### Searching films with (10-10) faces for a target electron affinity

We calculate the electron affinity of 12 films with (10-10) faces one by one with LDA in GPAW until one reaches 0.732 eV within 0.090 eV.

The table below collects the band gap of every candidate from earlier calculations.

```
candidate        crystal structure                     film  band gap (eV)
GaAs(10-10)               wurtzite                   10.3 Å          0.972
Cd3TeSe2(10-10)                  –  11 Å, Te at the surface          0.663
B6AsP2N3(10-10)               P31m                    8.7 Å          0.490
CdSe(10-10)               wurtzite                   11.1 Å          1.044
K2BrCl(10-10)                 R-3m                    3.8 Å          3.333
Cs2ZrF6(10-10)               P-3m1                   10.7 Å          6.844
Cd3Te2Se(10-10)                  –  12 Å, Se at the surface          1.038
ZnS(10-10)                wurtzite                    9.7 Å          2.272
GeS2(10-10)                 P3_221                   11.5 Å          1.788
InP(10-10)                wurtzite                   10.7 Å          0.991
AlN(10-10)                wurtzite                   10.7 Å          2.728
MgS(10-10)                  P6_3mc                    6.9 Å          2.981
```

The choice follows a trend from earlier results for films with (10-10) faces: where the band gap is larger, the electron affinity is mostly smaller.

Our first calculation, for K2BrCl(10-10), gives an electron affinity of 2.314 eV. This is too high, so we turn to a crystal with a larger band gap: Cs2ZrF6(10-10), with 6.844 eV, which gives 0.772 eV. With this value within the tolerance, the search has found its crystal after two runs.